For SiGeSn (Cm), we look for the biaxial strain in the (100) plane that brings the density to 4.584 g/cm³, allowing a tolerance of 0.010 g/cm³. Each run is a calculation with PBE in the unnamed plane-wave code. It is worth stating the constraint explicitly: the only settings available for runs are -0.8, 0, +0.8 and +1.6 %.

The first calculation is done at 0 %. It gives 4.615 g/cm³. The value so far is too high. Since stretching a crystal usually lowers its density, the next setting should lie on the side this indicates, and so we take +0.8 %, which gives 4.558 g/cm³. So the search stops short. The results for 0 % and +0.8 %, which are adjacent settings, bracket the target of 4.584 g/cm³, but neither is close enough. Of the two, +0.8 % comes nearer, at 4.558 g/cm³. Drawing a straight line between them, the target would be reached at about +0.44 %.